The mean nearest-neighbour distance of TeSe2 (C2/m) is to be brought to 2.5790 Å, within 0.0005 Å, by choice of the biaxial strain in the (100) plane. Runs at several settings are calculated with LDA in SIESTA. Runs can be performed at the following settings only: -4.5, -3, -1.5 and 0 %.

At −4.5 %, a value of 2.5698 Å is found in the first run. It is known that stretching a crystal usually moves its atoms apart. With the current value too low, the search was therefore moved to −1.5 %, which gave 2.5744 Å. The value moved toward the target without reaching it. Going further, to 0 %, gives 2.5791 Å. This result is accepted, as it falls within the tolerance of the target. The search required three runs. About −0.03 % is obtained by interpolation as the setting for exactly 2.5790 Å.